Problem: find the pressure for which the band gap of GaIn3As2P2 (Amm2) equals 0.25 eV within a tolerance of 0.01 eV. Calculations use PBE+D3(BJ) in GPAW 26.7.0. The crystal structures were relaxed beforehand with PBEsol. Consider only 0, 0.5, 1 and 2 GPa, since runs at any other setting are not possible here.

Start with 0 GPa. The result is 0.17 eV. The first value is too low, and it was obtained at an end of the range. Only one direction is left. Setting 1 GPa gives 0.24 eV. The tolerance is satisfied, and the search is complete.